Candidates from a set of 9 crystals of two elements are calculated one at a time with LDA in GPAW, until one shows an effective hole mass of 0.153 mₑ within 0.030 mₑ. The table below lists the band gap of each candidate from earlier calculations.

| candidate | structure | band gap (eV) |
|---|---|---|
| MoSe2 | R3m | 0.71 |
| MgS | wurtzite | 3.36 |
| InP | wurtzite | 0.67 |
| BP | wurtzite | 0.79 |
| HfO2 | Pca2_1 | 4.29 |
| SiSe2 | P6_222 | 0.94 |
| AlP | wurtzite | 1.79 |
| SiGe | wurtzite | 0.32 |
| GaP | wurtzite | 1.27 |

For crystals of two elements, earlier results link a larger band gap to a larger effective hole mass in most cases, which directs the search.

We start with HfO2, whose effective hole mass comes out at 1.954 mₑ. Being above the target, this points to a crystal with a smaller band gap, and SiGe, at 0.32 eV, yields 0.173 mₑ. This crystal is the one sought, and the search ends.